# Effect of biaxial strain in the (0001) plane on the mean nearest-neighbour distance of Cd4TeSe2S (P3m1)

Calculations with PBE in GPAW were run to find the biaxial strain in the (0001) plane that brings the mean nearest-neighbour distance of Cd4TeSe2S (P3m1) to 2.665 Å, within 0.001 Å. Calculations can only be run at -1.5, -0.75, 0, +0.75 and +1.5 %.

Starting at 0 %, the calculation yields 2.660 Å. It is known that stretching a crystal usually moves its atoms apart. As the current value is too low, the next setting is +0.75 %, and it gives 2.665 Å. Since the result falls within the tolerance of the target, the search ends.